We search 14 crystals that contain oxygen for one with a shear modulus of 16 GPa, allowing 3 GPa either way. Each candidate is calculated on its own, with MACE-MPA-0 in MACE. Here is the formation energy for each candidate, as found in earlier calculations:

```
candidate           formation energy (eV/atom)
Li2TaNbO6 (Cm)                           -2.67
Ga2O3 (Pbcn)                             -1.94
Zr3HfSi4O4 (I4mm)                        -1.83
GaCuO2 (P3m1)                            -1.16
NaLiGeTeO6 (R3)                          -1.72
BaSr3Sb2O (I4mm)                         -1.63
LaLu3Y2O9 (Cm)                           -3.68
KTe2O6 (Fd-3m)                           -1.35
ZrSiGeSnO8 (I-4)                         -2.43
Zr2Sn3O10 (Cmmm)                         -2.46
Sr2SnPbO6 (P4/mmm)                       -2.04
Mg2CdHg3O6 (C2/m)                        -1.36
TiSiSn2O8 (Pm)                           -2.31
LiAsO3 (R-3c)                            -1.46
```

For crystals that contain oxygen, a higher formation energy mostly goes with a lower shear modulus, as earlier results show. That helps us decide which candidate to try.

We start with NaLiGeTeO6. Its shear modulus comes out as 30 GPa.

We are above the target, which points to a higher formation energy. The next candidate is LiAsO3, with a formation energy of -1.46 eV/atom, and it gives 16 GPa.

This crystal matches the target of 16 GPa, so we are done after two runs.